## Finding a crystal with a wanted minimum direct gap among crystals of space group Pmm2

Among 9 crystals of space group Pmm2, which has a minimum direct gap of 2.657 eV? We accept a deviation of 0.080 eV. The minimum direct gap comes from LDA calculations in CP2K 2026.2, one candidate at a time. Before these calculations, each structure was relaxed with PBE+D3(BJ).

The mean atomic mass is already known for each candidate.

```
candidate  mean atomic mass (u)
ZnSn3O4                      61
AlB3N4                       14
MgSnO2                       44
AlB7N8                       13
Al3GaB4N8                    19
Al3InB4N8                    22
B2PN                         17
CdSnO2                       66
B4PN3                        15
```

A guide for crystals of space group Pmm2: when the mean atomic mass is higher, the minimum direct gap is mostly smaller. Earlier results show this.

The first calculation, for B2PN, gives a minimum direct gap of 1.163 eV. The result falls short of the target, so a lower mean atomic mass is needed. AlB7N8 has 13 u and gives 2.661 eV. This is the crystal we looked for.